## On the choice of share of Se replaced by Te that gives GeSn2Se6 (single layer) a desired density of states near the Fermi level

Calculations with PBEsol in GPAW are used to determine the share of Se replaced by Te at which GeSn2Se6 (single layer) attains a density of states near the Fermi level of 0.24 states/eV per atom, to within 0.02 states/eV per atom. The search is confined to the settings 16.7, 66.7, 83.3 and 100 %, since these are the only ones at which a run can be made.

The first run, at 83.3 %, gives 0.50 states/eV per atom. The value is above the target, and a single run leaves open which way to go. A further run is therefore made at 16.7 %, with the result 0.24 states/eV per atom. That is close enough to 0.24 states/eV per atom, so no further run is needed.